**Using the biaxial strain in the (001) plane to bring the in-plane stress of ZrTiSi2Ge2 (P2) to a wanted value**

The task in this exercise is to find the biaxial strain in the (001) plane that brings the in-plane stress of ZrTiSi2Ge2 (P2) to −1.2 GPa, to within 0.2 GPa, using MACE-MPA-0 as implemented in MACE. Calculations are available only at the following settings: -1, -0.5, +0.5 and +1 %.

At +1 %, the first result is 2.2 GPa. Recall that more stretching needs more tensile stress. The value so far being too high, the next run takes +0.5 %, and the result is 1.2 GPa. A straight line through the last two runs reaches the target at about −0.70 %. The nearest available setting is −0.5 %, which gives −1.3 GPa. This is within the tolerance, so the search ends.